**Search among point defects in crystals that contain nitrogen for a given substitution energy**

Aim: find which of 10 point defects in crystals that contain nitrogen has a substitution energy of 2.6 eV, within 0.2 eV. The substitution energy is calculated with PBEsol in VASP, one candidate at a time. Known values of change in volume per atom from earlier calculations are given in the table for each candidate.

| candidate | crystal structure | defect | change in volume (%) |
|---|---|---|---|
| Y2ScInN4 | R3m | Si-doped, cell of 32 atoms | -0.90 |
| TaMoN2 | P-6m2 | Ti-doped, cell of 36 atoms | -0.73 |
| GaAl3N4 | Pm-3m | Se-doped, cell of 32 atoms | 7.97 |
| MgSiN2 | Pna2_1 | Cu-doped, cell of 32 atoms | -0.66 |
| In3TlN4 | P3m1 | Cd-doped, cell of 32 atoms | 0.26 |
| NbZn2BiN4 | Pm | Pb-doped, −0.75% biaxial strain in the (010) plane, cell of 32 atoms | -0.29 |
| HfTi2CN2 | I4/mmm | Se-doped, cell of 30 atoms | 5.62 |
| HfMoN2 | P-6m2 | Zr-doped, cell of 36 atoms | 0.19 |
| AlN | rock salt | Ga-doped, cell of 32 atoms | 0.92 |
| Ga3InN4 | P3m1 | Si-doped, cell of 32 atoms | -0.73 |

Earlier results for point defects in crystals that contain nitrogen show a trend. Those with a larger change in volume per atom mostly have a higher substitution energy. This guides the choice of candidates.

The search starts with Ti-doped TaMoN2. Result: -1.6 eV. Too low. So the next candidate has a larger change in volume per atom. This is Se-doped HfTi2CN2, at 5.62 %. Result: 3.4 eV. Above the target. Next candidate: Ga-doped AlN, with a smaller change in volume per atom of 0.92 %. Result: 2.7 eV. This crystal meets the target. The search is complete.